This section determines the pressure for which RuMoN2 (R-3m) has a Fermi velocity of 4.53 ×10⁵ m/s, with a tolerance of 0.01 ×10⁵ m/s. The calculations were done with GPAW 26.7.0 at the r2SCAN level. Permitted settings for the runs: 0, 2, 4, 6 and 8 GPa.

At 0 GPa, the calculated value is 4.39 ×10⁵ m/s. Because the first run was made at an end setting and gave a value below the target, the search can continue on one side only. The next run uses 4 GPa and gives 4.46 ×10⁵ m/s. The linear estimate is 8.0 GPa. The next run is therefore at 8 GPa, and it gives 4.53 ×10⁵ m/s. This meets the target of 4.53 ×10⁵ m/s within the tolerance, and the search stops here.